# Biaxial strain in the (110) plane as a control on the in-plane stress of Al2RuMo5 (P-4m2)

The aim here is to find the biaxial strain in the (110) plane at which Al2RuMo5 (P-4m2) attains an in-plane stress of -6.99 GPa, to within 0.70 GPa. The in-plane stress is computed with PBEsol in VASP 6.6.1. It should be kept in mind that the calculations were restricted to -1.6, -0.8, +0.8 and +1.6 %.

A first calculation at +0.8 % gives a value of 3.42 GPa.

The current value is too high, and the physics offers a clear guide here: more stretching needs more tensile stress. Following this, the search turns to -0.8 %, where the value is -3.62 GPa.

Fitting a straight line to the last two results gives an estimate of about -1.57 %. The nearest available choice is -1.6 %, where the calculation returns -7.45 GPa.

The value falls within the tolerance, and the search stops here, having used three runs.